The question is which of 17 crystals that contain aluminium has a formation energy of −3.3026 eV/atom, within 0.1000 eV/atom. We calculate the formation energy one candidate at a time, with PBE in VASP. Earlier calculations give the mean nearest-neighbour distance of each candidate, as listed below.

| candidate | mean nearest-neighbour distance (Å) |
|---|---|
| Sc4AlInSb6 (Cm) | 2.8069 |
| La2YAl3O9 (P-3m1) | 2.0399 |
| Al7Ir3WMo (P312) | 2.6521 |
| Ti3Al (P6_3/mmc) | 2.8287 |
| LaTa2AlS8 (C2) | 2.3908 |
| GaAlAs2 (P-4m2) | 2.4837 |
| Al2CoCu (Heusler) | 2.5280 |
| TiAl2Mo (P4/mmm) | 2.7601 |
| CaYAlO4 (I4mm) | 2.0011 |
| LuAlS3 (C2/m) | 2.4503 |
| AlGaSbAs (I2_12_12_1) | 2.5459 |
| YAl8Cu4 (I4/mmm) | 2.6405 |
| Al3InSb4 (Pmm2) | 2.7156 |
| CaAl2PbO6 (P4/mmm) | 2.0446 |
| AlCo4Si (P-6m2) | 2.3323 |
| Al3As2N (P3m1) | 2.1933 |
| HfAl (WC type) | 2.9942 |

Earlier results for crystals that contain aluminium show that those with a larger mean nearest-neighbour distance mostly have a higher formation energy, and this guides the choice. We start with AlCo4Si, which gives −0.2644 eV/atom. That is too high, so we turn to a crystal with a smaller mean nearest-neighbour distance: CaYAlO4, whose mean nearest-neighbour distance is 2.0011 Å. It gives −3.2090 eV/atom. With this crystal the target of −3.3026 eV/atom is met, and the search ends after two runs.